This section determines, by calculation with rVV10 in the unnamed plane-wave code, the pressure that gives H2SeC4N (P2_1/c) a band gap of 2.56 eV to within 0.01 eV. At settings other than 0, 0.5, 1 and 1.5 GPa, no runs could be done.

A first run is made at 0 GPa. It gives 2.60 eV.

The value from the first run is too high, and that run used the extreme setting. Accordingly, the search continues on the one remaining side with 1 GPa, which gives 2.52 eV.

Drawing a straight line through the two most recent results gives an estimate of about 0.50 GPa. At the nearest available setting, 0.5 GPa, the value is 2.56 eV.

With this value the tolerance is met, and the search is complete.